A value of the biaxial strain in the (100) plane is sought for which NbWN2Cl2 (Cm) has an in-plane stress of 8.01 GPa, within 0.90 GPa. The in-plane stress is calculated with PBE+D3(BJ) using VASP 6.6.1. The available settings are restricted to -2.4, -1.2, +1.2 and +2.4 %.

The initial run is carried out at -2.4 % and gives -10.43 GPa.
A value that is too low has been obtained up to this point. Given that more stretching needs more tensile stress, the next run is made at -1.2 %. The result is -4.90 GPa.
The last two runs, joined by a straight line, put the target at roughly +1.6 %. The run is made at +1.2 %, the nearest available setting, and gives 4.38 GPa.
A straight line through the last two runs reaches the target at about +2.1 %. The nearest available setting, +2.4 %, gives 8.23 GPa.
The target of 8.01 GPa is thus reached within the tolerance, and the search ends here.